**Finding the pressure that gives Al2Ru (Fddd) the wanted volume per atom**

Question: at which pressure does Al2Ru (Fddd) reach a volume per atom of 13.536 Å³, to within 0.030 Å³? The answer comes from PBEsol calculations run in VASP. Runs exist for 0, 2, 4 and 8 GPa and for no other settings.

We start at 0 GPa, which gives 13.705 Å³.

The value so far is too high. Since pressure lowers the volume per atom, the next setting to try is 2 GPa, which gives 13.557 Å³.

That counts as a match for the target, and the search ends here after two runs.